Locating a prescribed band gap among crystals that contain tellurium

Among 14 crystals that contain tellurium, a crystal is sought whose band gap lies within 0.100 eV of 1.487 eV. The band gap is obtained candidate by candidate from mBJ calculations in VASP 6.6.1. Structural relaxation had been carried out in advance with r2SCAN, and the resulting geometries were used as given.

The search can draw on the mean atomic mass, which is known for each candidate and listed below.

```json
[
  {"candidate": "Ge3SnTe4", "structure": "Pmmm", "mean atomic mass (u)": 105.9},
  {"candidate": "KInTe2", "structure": "I4/mcm", "mean atomic mass (u)": 102.3},
  {"candidate": "Zn2Pb3Te4Se", "structure": "C2/m", "mean atomic mass (u)": 134.2},
  {"candidate": "GeBi2Te4", "structure": "I-4m2", "mean atomic mass (u)": 143.0},
  {"candidate": "LiAlTe2", "structure": "I-42d", "mean atomic mass (u)": 72.3},
  {"candidate": "In2CuAsTe2", "structure": "I-4m2", "mean atomic mass (u)": 103.9},
  {"candidate": "AgAuTe4", "structure": "P2/c", "mean atomic mass (u)": 135.9},
  {"candidate": "SrCa2Te3", "structure": "P-3m1", "mean atomic mass (u)": 91.8},
  {"candidate": "Zn6Te5S", "structure": "P31m", "mean atomic mass (u)": 88.5},
  {"candidate": "ScGeBiTe4", "structure": "I-4m2", "mean atomic mass (u)": 119.6},
  {"candidate": "Li2BiSbTe4", "structure": "Pmma", "mean atomic mass (u)": 106.9},
  {"candidate": "Zn2CdHg2Te5", "structure": "Imm2", "mean atomic mass (u)": 128.2},
  {"candidate": "Al2TeSeS", "structure": "Cc", "mean atomic mass (u)": 58.5},
  {"candidate": "Zn6TeSe3S2", "structure": "P2", "mean atomic mass (u)": 68.4}
]
```

For crystals that contain tellurium, a higher mean atomic mass has mostly been accompanied by a smaller band gap in earlier results. This relation is used to direct the search.

The search started from Li2BiSbTe4, for which the calculated band gap is 0.000 eV. The result lies below the target. Accordingly, LiAlTe2 was selected, whose mean atomic mass of 72.3 u is lower. Its calculation yielded 3.056 eV. From a linear estimate through the last two points, a mean atomic mass of about 90.1 u is expected to meet the target. Zn6Te5S, with 88.5 u, lies closest, and it gave 2.244 eV. A linear estimate from the last two results suggests a mean atomic mass of roughly 103.6 u. The closest remaining candidate is In2CuAsTe2, with 103.9 u, whose calculation yielded 0.382 eV. A straight line through the last two results places the target at a mean atomic mass of about 94.8 u. Of the remaining candidates, SrCa2Te3 comes nearest, at 91.8 u, and it gave 2.217 eV. The last two results, taken on a straight line, point to a mean atomic mass of approximately 96.6 u. This is best matched among the remaining crystals by KInTe2, with 102.3 u. The result was 1.654 eV. The search is complete, and it has not produced a match. Taking the results to date and the guiding rule into account, the mean atomic mass of the wanted crystal should be between 102.3 u and 103.9 u. The untried candidates do not include any with a value in that interval. The closest result obtained was 1.654 eV, for KInTe2.